I am looking for a crystal among 12 crystals that contain gallium whose minimum direct gap is 2.13 eV, give or take 0.20 eV. Each candidate is calculated separately with HSE06 in VASP. The crystal structures were relaxed beforehand with r2SCAN. Known values of the mean atomic mass for all candidates:

| candidate | mean atomic mass (u) |
|---|---|
| AlGa5As2P4 (P3m1) | 54.1 |
| Ga2CuSbS2 (I-4m2) | 64.8 |
| VGaO4 (Cmcm) | 30.8 |
| Sc5GaN6 (P4/mmm) | 31.5 |
| GaP (P4_2/mnm) | 50.3 |
| TiGaAu (half-Heusler) | 104.9 |
| GaBP2 (P-4m2) | 35.6 |
| GaIn2SbAs2 (I-4m2) | 95.2 |
| GaAl3N4 (P3m1) | 25.8 |
| GaInCu2S4 (I-42m) | 55.0 |
| GaIn3N4 (R-3m) | 58.8 |
| Sr2NbGaO6 (Fm-3m) | 43.4 |

Earlier results for crystals that contain gallium show that those with a higher mean atomic mass mostly have a smaller minimum direct gap. This relation guides the choice among the candidates.

The first candidate is VGaO4, with a minimum direct gap of 4.80 eV.

Above the target, so next comes Ga2CuSbS2, whose mean atomic mass is higher at 64.8 u. It gives 0.36 eV.

The straight line through the last two results meets the target near a mean atomic mass of 51.2 u, so I ran GaP, whose mean atomic mass of 50.3 u is the closest left. It gives 2.12 eV.

This crystal meets the criterion, so I stopped after three runs.